Among 12 crystals with the zinc-blende structure, a crystal with a band gap of 1.207 eV within 0.060 eV is sought. The band gap is obtained for one candidate after another from LDA (VWN) calculations in FLEUR. Structural relaxation was carried out in advance with PBEsol, not with the method used for the values reported here.

The table below lists the known mean atomic mass for each candidate.

```
candidate  mean atomic mass (u)
HgTe                        164
BAs                          43
AgSe                         93
AlP                          29
SiGe                         50
ZnO                          41
NiGe                         66
BeSe                         44
InBi                        162
BP                           21
SiC                          20
GeSn                         96
```

The selection relies on a trend seen in earlier results for crystals with the zinc-blende structure: those with a higher mean atomic mass mostly have a smaller band gap.

Starting with SiC, the calculation yields a band gap of 1.319 eV. With the result too high, a candidate with a higher mean atomic mass is selected, namely BP at 21 u. It yields 1.175 eV. The search is therefore complete, with this crystal as the result after two runs.